# Finding a crystal with a given ionisation energy among films with (100) faces

This page records a search among 9 films with (100) faces for an ionisation energy of 7.3 eV, with a tolerance of 0.1 eV. Each candidate is calculated in turn with rSCAN in GPAW. For the structures, we used geometries relaxed with PBEsol.

The band gap of each candidate is already known from earlier calculations and is listed below.

```
candidate       crystal structure             film  band gap (eV)
Zn3Se2S(100)               Cmc2_1           11.7 Å          2.688
GaInTeS(100)               Pmn2_1            8.2 Å          0.634
LiSbBr2F2(100)             Pmn2_1            7.8 Å          3.525
HfO2(100)                P4_2/nmc           10.7 Å          4.276
TiO2(100)                P4_2/mnm            6.9 Å          2.542
SiGe(100)                    Iba2  6.8 Å, H-capped          0.781
BaCu2S2(100)               I4/mmm            7.7 Å          0.686
AlGaO3(100)                  C2/m            5.8 Å          3.824
BaLiTeF(100)               P4/nmm            6.7 Å          1.990
```

In earlier work on films with (100) faces, the ionisation energy has generally been higher where the band gap is larger, so we pick candidates with that in mind.

1. A first calculation, for Zn3Se2S(100), yields an ionisation energy of 6.2 eV.
2. Too low, then, so we look for a larger band gap and pick AlGaO3(100) (3.824 eV). The result is 7.3 eV.

With 7.3 eV, AlGaO3(100) meets the target of 7.3 eV, after two runs in total.